### Fermi velocity of CoRh (WC type) as a function of biaxial strain in the (0001) plane

We want the biaxial strain in the (0001) plane that brings the Fermi velocity of CoRh (WC type) to 3.498 ×10⁵ m/s. A deviation of up to 0.003 ×10⁵ m/s is accepted. The runs use PBEsol, in FLEUR. Structural relaxation was done first, with PBE, not with the method used for the values here. Bear in mind that the runs are limited to -2, -1, 0, +1 and +2 %.

To begin, we take 0 %. This yields 3.465 ×10⁵ m/s.

That is too low. One run cannot show which way to go, so we try a second setting, at -1 %. It gives 3.490 ×10⁵ m/s.

The change was in the right direction but too small. At -2 %, further along, we get 3.498 ×10⁵ m/s.

The result falls within the tolerance. No further runs are needed.